**Finding the strain along [001] under uniaxial stress that gives MnCoB2 (Pmn2_1) a chosen volume per atom**

We look for the strain along [001] under uniaxial stress at which MnCoB2 (Pmn2_1) has a volume per atom of 8.070 Å³. A result within 0.006 Å³ of this counts as a match. All runs use CHGNet 0.3.0 in the chgnet package. Only the following settings are open to us for calculations: -2.4, -1.2, 0, +1.2 and +2.4 %. Any answer must come from one of these.

To start, we run the calculation at 0 %. It gives 8.040 Å³.

At this point the result is too low. Here a basic fact helps us: stretching a crystal usually gives it more volume. Following it, we choose +1.2 % for the next run and obtain 8.067 Å³.

This run, at +1.2 %, gives 8.067 Å³ and so meets the target. We are done after two runs.